Question: which of 16 crystals that contain iodine has a volume per atom of 30.867 Å³, within 0.900 Å³? The volume per atom is calculated one candidate at a time with TPSS in VASP.

Already available for all candidates is the mean atomic mass:

```
candidate           structure  mean atomic mass (u)
MgAlSe2I                 P2/m                 67.23
BaPbAsI                  Pmm2                136.59
NaGeI3       cubic perovskite                 95.26
TlGeI3       cubic perovskite                131.54
CsI                 CsCl type                129.91
RbGeI3       cubic perovskite                107.76
LiI                 rock salt                 66.92
TlI                 CsCl type                165.64
Na4IBr3                 Pm-3m                 57.32
CsSrI3       cubic perovskite                120.25
RbI                 CsCl type                106.18
InI                 CsCl type                120.86
Cs2PdI2Br4             I4/mmm                105.07
CsSnI3       cubic perovskite                126.46
Na2IBr                 P4/mmm                 63.20
CsNaPdI2Br4             I-4m2                 92.86
```

In earlier results for crystals that contain iodine, mean atomic mass and volume per atom mostly rise together: a higher mean atomic mass goes with a larger volume per atom. The next candidate is chosen on that basis. Run 1, CsI: 50.761 Å³. Too high, so a crystal with a lower mean atomic mass is next: Na2IBr (mean atomic mass 63.20 u). It gives 31.350 Å³. The result is close enough to 30.867 Å³, and the search ends with this crystal.